### Identifying, among point defects in crystals that contain antimony, a crystal with a specified change in volume per atom

The aim here is to identify, among 10 point defects in crystals that contain antimony, a crystal whose change in volume per atom equals -0.310 % within 0.050 %. Candidates are calculated one after another with PET-OMAD-S in UPET.

The distance to the site's neighbours of each candidate is known from earlier calculations and is listed below.

| candidate | crystal structure | defect | mean distance to neighbours (Å) |
|---|---|---|---|
| AlInSbP | R3m | 25% S | 2.6240 |
| Ga2SbP | R3m | 7.14% Cd | 2.6357 |
| Ga3InSb4 | R3m | Sn-doped, cell of 32 atoms | 2.8215 |
| GaIn2Sb3 | Pm | Sn-doped, cell of 24 atoms | 2.7298 |
| AlInSbAs | P3m1 | Ge-doped, cell of 36 atoms | 2.5473 |
| GaAlSb2 | P3m1 | 11.1% Zn | 2.6045 |
| CdSnSb2 | R3m | Bi-doped, cell of 28 atoms | 3.0098 |
| NiSb | NiAs type | Sn-doped, cell of 32 atoms | 2.6121 |
| AlIn4Sb4As | R3m | Hg-doped, cell of 30 atoms | 2.7590 |
| Al2Ga2Sb3As | R3m | 8.33% Sn | 2.6006 |

The choice is guided by a trend in earlier results for point defects in crystals that contain antimony: those with a larger distance to the site's neighbours mostly show a larger change in volume per atom.

1. For Sn-doped Ga3InSb4, the first candidate, the calculation yields 1.460 %.
2. The result lies above the target. A candidate with a smaller distance to the site's neighbours is therefore selected, namely Ge-doped AlInSbAs, at 2.5473 Å, and its calculation yields -0.776 %.
3. A straight line through the last two results places the target at a distance to the site's neighbours of about 2.6044 Å. Of the remaining candidates, GaAlSb2 with 11.1% Zn comes closest, with 2.6045 Å, and gives -0.324 %.

This identifies the crystal sought, and the search concludes after three runs.